## Setting the strain normal to the plane of Al2NiCu (P2/m) by biaxial strain in the (001) plane

At which biaxial strain in the (001) plane does the strain normal to the plane of Al2NiCu (P2/m) come to 0.340 %, within 0.080 %? Calculations with PET-OMat-S in UPET 0.3.1 answer this. The accessible settings are limited to -1, -0.5, +0.5 and +1 %.

At +1 %, the first result is −0.728 %. Status: too low. Because a crystal that is stretched in a plane usually gets thinner across it, the search moves to −0.5 %, which yields 0.389 %. The result meets the target of 0.340 % within tolerance. The search ends after two runs.